Looking through crystals of space group Imm2 that contain nitrogen for the right band gap

Here is how I searched 10 crystals of space group Imm2 that contain nitrogen for a band gap of 1.02 eV, to within 0.05 eV. Each candidate was calculated separately with optB88-vdW in CP2K.

The mean atomic mass is already known for every candidate, and I list it below.

\begin{tabular}{lr}
\hline
candidate & mean atomic mass (u) \\
\hline
YScGaN3 & 40.9 \\
P3N5 & 20.4 \\
Hf2NbCN2 & 81.7 \\
InB3N4 & 25.4 \\
Zr2NbCN2 & 52.6 \\
YScInN3 & 48.5 \\
Ti2WMoCN & 66.9 \\
YScAlN3 & 33.8 \\
Ti2NbCN2 & 38.1 \\
Ti2Mo2CN & 52.3 \\
\hline
\end{tabular}

I chose with one rule in mind: for crystals of space group Imm2 that contain nitrogen, earlier results show the mean atomic mass and the band gap mostly move in opposite directions, so a higher mean atomic mass points to a smaller band gap.

For P3N5, my first calculation, I got 2.65 eV.

The result exceeded the target, and a candidate with a higher mean atomic mass was chosen, Zr2NbCN2 at 52.6 u. This gave 0.00 eV.

Following a straight line through the last two results, the target lies at a mean atomic mass of about 40.2 u. The nearest crystal left is YScGaN3 (40.9 u), and its result was 1.05 eV.

So this one fits, and I did not need to look further.